# Share of Sb replaced by Bi required for a chosen density in VFeSb (half-Heusler)

At what share of Sb replaced by Bi does the density of VFeSb (half-Heusler) reach 8.69 g/cm³, within 0.10 g/cm³? We answer this with PBEsol calculations in the unnamed plane-wave code. Only 0, 25, 50, 75 and 100 % can be used as settings for the runs.

We started at 50 %, which gives 9.32 g/cm³. The value lies above the target, so a second point at 0 % was calculated to fix the direction. It gives 8.11 g/cm³. A straight line through the last two runs reaches the target at about 24 %. The nearest available setting is 25 %, which gives 8.73 g/cm³. That meets the tolerance, and the search finishes after three runs.